Finding the share of Mg replaced by Zn that gives Mg2Si (antifluorite) the wanted density

The aim of this search is the share of Mg replaced by Zn that brings the density of Mg2Si (antifluorite) to 2.246 g/cm³ within 0.100 g/cm³. All runs use HISS in the unnamed code. I have set up calculations at 0, 25, 50, 87.5 and 100 % only. Settings between these values are not possible.

I started at 0 %, which gives 2.008 g/cm³.

First run: extreme setting, value too low. Remaining settings lie on one side. Run at 50 % gives 3.490 g/cm³.

Between 0 % and 50 % the value must pass the target, so I calculated at 25 % next and got 2.676 g/cm³.

I found no setting that works. The target of 2.246 g/cm³ falls between the results for 0 % and 25 %, and there is no available setting between these two. Both results miss the tolerance. The closest is 0 %, at 2.008 g/cm³. Interpolating linearly, I estimate that the target would be reached at about 9 %.

Below is the full list of my runs up to this point, given in the order I ran them.

```
share replaced (%)  density (g/cm³)
0                             2.008
50                            3.490
25                            2.676
```